At which share of Te replaced by Se does the electron affinity of Bi2Sb4Te9 (single layer) reach 5.01 eV, within 0.02 eV? Calculations with PBEsol in the unnamed plane-wave code are used to find out. The available settings are limited to 0, 33.3, 88.9 and 100 %.

First up is 0 %, giving 4.37 eV. Run one used an extreme setting, and its value was too low. That leaves settings on one side only, and 88.9 % comes next, giving 4.97 eV. The last two runs, joined by a straight line, suggest about 95 %. At 100 %, the nearest setting on offer, the result is 5.01 eV. That is within tolerance of the target, so the search stops here after three runs.